The question in this part is which of 12 crystals that contain gallium has a band gap of 3.799 eV, within 0.060 eV, where the band gap is calculated for one candidate at a time with PBEsol in Quantum ESPRESSO.

The following table summarises the formation energy of each candidate as known from earlier calculations.

| candidate | formation energy (eV/atom) |
|---|---|
| GaBAsN (Pmm2) | -0.12 |
| GaPO4 (Pnma) | -2.16 |
| Ti2GaRh (Pmmm) | -0.62 |
| Mg4GaCuO6 (P2/m) | -2.18 |
| Al3Ga2As4N (I-4m2) | -0.40 |
| Al2GaIn2N5 (R3m) | -0.63 |
| AlGaCu2O4 (P-3m1) | -1.74 |
| Al2GaIn5Sb2As6 (Pm) | -0.18 |
| YSc2Ga4InN8 (I-4m2) | -0.83 |
| Sc3GaCu4O8 (P-3m1) | -2.15 |
| Al3Ga2As5 (R3m) | -0.38 |
| Al3Ga2P5 (Cm) | -0.51 |

For crystals that contain gallium, earlier results indicate that a higher formation energy usually goes together with a smaller band gap. This helped in deciding which candidate to try.

The search begins with AlGaCu2O4, for which the calculation gives 1.352 eV. Because the last result is too low, GaPO4 was taken next, as its formation energy of -2.16 eV/atom is lower, and the calculation gives 3.783 eV. This meets the target: GaPO4 gives 3.783 eV, after two runs in total.